# Screening crystals that contain yttrium for a target degree of spin polarisation near the Fermi level

Which of 12 crystals that contain yttrium has a degree of spin polarisation near the Fermi level of 70 %, within 3 %? To find out, we calculate the degree of spin polarisation near the Fermi level for one candidate after another with PBE in VASP. The geometries were taken from an earlier relaxation with PBEsol. The following table lists the mean atomic mass of all candidates, which is already available.

```
candidate  structure  mean atomic mass (u)
YCrGe2          Cmcm                  71.5
KYCrO3          Imm2                  38.0
YVO3            Imma                  37.6
Y2AlCoO6       P-6m2                  36.0
Y2Ti2S3O3      P-4m2                  41.8
BaY2MnO5        Immm                  50.0
Y2CrCoO6       P-6m2                  38.5
YIn2Ru3       P6/mmm                 103.6
YRu3Sn2       P6/mmm                 104.9
Y2CoNiO6       P-6m2                  39.1
YRu3Pb2       P6/mmm                 134.4
Y2MnCoO6       P-6m2                  38.8
```

The choice is guided by a pattern seen in earlier results for crystals that contain yttrium: a higher mean atomic mass mostly comes with a lower degree of spin polarisation near the Fermi level. A first calculation for YRu3Sn2 gives a degree of spin polarisation near the Fermi level of 8 %. Below target. The next choice is Y2Ti2S3O3, with a lower mean atomic mass of 41.8 u. Its result is 12 %. Because the result is too low, we choose Y2AlCoO6 next, whose mean atomic mass of 36.0 u is lower. Its value is 84 %. The target lies below this value. The next crystal should have a higher mean atomic mass, and Y2CoNiO6, at 39.1 u, is chosen. Its result is 68 %. This crystal therefore fulfils the search, which ends after four runs.